## Finding the pressure that gives Na3ScAs2 (Cmmm) the wanted lattice parameter a

For Na3ScAs2 (Cmmm), we search for the pressure that gives a lattice parameter a of 8.33 Å, within 0.03 Å. Each run uses PBE in CP2K 2026.2. The workflow accepts only 0, 2, 4 and 8 GPa as settings, so the answer has to come from this list.

The first run, at 0 GPa, gives 8.63 Å.

With the value too high, we turn to 4 GPa, because pressure usually shortens the lattice parameters. This run gives 8.32 Å. That is close enough to the target of 8.33 Å, and the search ends.